Finding the biaxial strain in its plane that gives InSe (single layer) the wanted ionisation energy

The aim is to find the biaxial strain in its plane at which InSe (single layer) reaches an ionisation energy of 5.91 eV, to within 0.01 eV. We use AM05 calculations, run in SIESTA 5.4.2. The workflow supports runs at -0.5, 0, +0.5 and +1 % and at no other settings.

Our first run is at 0 % and gives 5.87 eV. The value is too low. With a single run we cannot yet tell the direction, so the next run is at +1 %, which gives 5.82 eV. A linear estimate based on the last two runs gives about -0.80 %. The closest available choice is -0.5 %, which yields 5.90 eV. That is within the tolerance, so the search stops here.

All of the runs mentioned above are gathered in the following table, in the order they were made.

| strain (%) | ionisation energy (eV) |
|---|---|
| 0 | 5.87 |
| 1 | 5.82 |
| -0.5 | 5.90 |